Which of 12 crystals of two elements has a mean nearest-neighbour distance of 2.719 Å, within 0.020 Å? Calculations in VASP 6.6.1 with OFR2 answer this, one candidate after another. The table below lists the mean atomic mass of each candidate. These values are already known.

```json
[
  {"candidate": "RuS2", "structure": "rutile", "mean atomic mass (u)": 55.06},
  {"candidate": "InSb", "structure": "zinc blende", "mean atomic mass (u)": 118.29},
  {"candidate": "La2O3", "structure": "P-3m1", "mean atomic mass (u)": 65.16},
  {"candidate": "CrNi4", "structure": "I4/m", "mean atomic mass (u)": 57.35},
  {"candidate": "TaN", "structure": "rock salt", "mean atomic mass (u)": 97.48},
  {"candidate": "GaAs", "structure": "rock salt", "mean atomic mass (u)": 72.32},
  {"candidate": "VRh3", "structure": "Cu3Au type", "mean atomic mass (u)": 89.92},
  {"candidate": "RuGe", "structure": "Pnma", "mean atomic mass (u)": 86.85},
  {"candidate": "CdSe", "structure": "P4_2/mnm", "mean atomic mass (u)": 95.69},
  {"candidate": "WMo", "structure": "P4/nmm", "mean atomic mass (u)": 139.90},
  {"candidate": "V2C", "structure": "CdI2 type", "mean atomic mass (u)": 37.96},
  {"candidate": "FeCo", "structure": "CsCl type", "mean atomic mass (u)": 57.39}
]
```

For crystals of two elements, earlier results link mean atomic mass and mean nearest-neighbour distance. When the mean atomic mass is higher, the mean nearest-neighbour distance is mostly larger as well. This guides the search. La2O3 is the first candidate. It gives a mean nearest-neighbour distance of 2.418 Å. The result is too low. The search moves to a higher mean atomic mass. The next candidate is TaN, at 97.48 u. It yields 2.197 Å. TaN did not bring the value closer to the target. The rule of thumb fails in this case. So the mean atomic mass does not settle everything. We go on with the search. Since the result is too low, the next candidate has a higher mean atomic mass. It is WMo, whose mean atomic mass is 139.90 u. The calculation gives 2.724 Å. The result lies within the tolerance. So this is the crystal sought.